Using HSE06 in VASP, the effective electron mass is calculated for candidates from 9 crystals that contain gallium in turn until one lies within 0.009 mₑ of 0.071 mₑ. The crystal structures were relaxed with r2SCAN before these calculations. For each candidate, the minimum direct gap from earlier calculations is given below.

| candidate | minimum direct gap (eV) |
|---|---|
| ScGa5N6 (P3m1) | 3.31 |
| Ga4SbAs2P (P-42m) | 0.92 |
| NbGaPt (half-Heusler) | 1.09 |
| AgGaS2 (I-42d) | 2.28 |
| Ga2TeSeS (Cc) | 2.87 |
| GaIn2As2P (I-4m2) | 0.87 |
| Sc2AlGaN4 (P3m1) | 3.97 |
| MgGaInO4 (Imma) | 3.91 |
| Ga4BSb2As3 (R3m) | 0.42 |

To steer the search, the trend from earlier results for crystals that contain gallium is used. Where the minimum direct gap is larger, the effective electron mass is mostly larger as well.

For the first candidate, GaIn2As2P, the effective electron mass comes out as 0.053 mₑ. Below target. Next is NbGaPt, chosen for its larger minimum direct gap (1.09 eV), with the result 0.176 mₑ. Fitting a straight line to the last two points gives a target minimum direct gap near 0.90 eV. Ga4SbAs2P, with 0.92 eV, is the nearest candidate left and gives 0.080 mₑ. This crystal meets the target, which ends the search.